# Tuning the in-plane stress of ZrWMo2N4 (P2/m) by biaxial strain in the (010) plane

The question for this entry: at which biaxial strain in the (010) plane does the in-plane stress of ZrWMo2N4 (P2/m) reach 6.238 GPa, within 1.000 GPa? We answer it with PBE calculations in SIESTA. Calculations can be done at -2, -1, +1 and +2 %, and at no other setting.

The first run, at −1 %, gives −6.356 GPa. The current result is too low. It helps to recall that more stretching needs more tensile stress. Following that, we moved to +2 %, with a result of 12.249 GPa. The linear estimate from the two latest results is about +1.0 %. At +1 %, the nearest available setting, the result is 6.349 GPa. This is within the tolerance, and the search is complete after three runs.